## The biaxial strain in the (110) plane required for a prescribed density in Al2Au (antifluorite)

The aim is to find the biaxial strain in the (110) plane at which the density of Al2Au (antifluorite) equals 7.539 g/cm³ to within 0.008 g/cm³. I use PBEsol calculations carried out with SIESTA 5.4.2. I could only run calculations at -0.8, 0, +0.8 and +1.6 %, so the answer is restricted to these settings.

I start at 0 % and obtain 7.592 g/cm³. At this point my result was too high. It is known that stretching a crystal usually lowers its density, so the next setting I chose was +0.8 %, and it yielded 7.539 g/cm³. This matches the target of 7.539 g/cm³ within the tolerance, so I stopped the search after two runs.